Tuning the mean nearest-neighbour distance of HfWTe8 (P422) by biaxial strain in the (001) plane

The question is at which biaxial strain in the (001) plane the mean nearest-neighbour distance of HfWTe8 (P422) reaches 2.8635 Å, within 0.0005 Å. It is answered by calculations with PBE in VASP 6.6.1. At settings other than -2.25, -1.5, -0.75 and 0 %, no runs could be done.

A first run is made at 0 %. It gives 2.8702 Å.

It is known that stretching a crystal usually moves its atoms apart. With the current value too high, the search therefore moves to -1.5 %, where the result is 2.8635 Å. This result is close enough to the target of 2.8635 Å, so the search stops here, after two runs in total.